## Finding the strain along [110] under uniaxial stress that gives Al3InN4 (Pm-3m) its target minimum optical phonon frequency

For Al3InN4 (Pm-3m), we are looking for the strain along [110] under uniaxial stress that gives a minimum optical phonon frequency of 181.5 cm⁻¹ within 2.0 cm⁻¹. Each run is an LDA calculation in VASP. The available settings are -3, -2, -1 and 0 %, and nothing in between can be run.

First up is the run at 0 %, which gives 189.9 cm⁻¹.
A value that is too high from the very end of the range narrows things down to one side. Our next run therefore used -2 %, and it returned 165.9 cm⁻¹.
A linear estimate from the last two runs points to about -0.7 %. The nearest available setting is -1 %, and it gives 180.7 cm⁻¹.
That is within the tolerance, so the search ends here after three runs.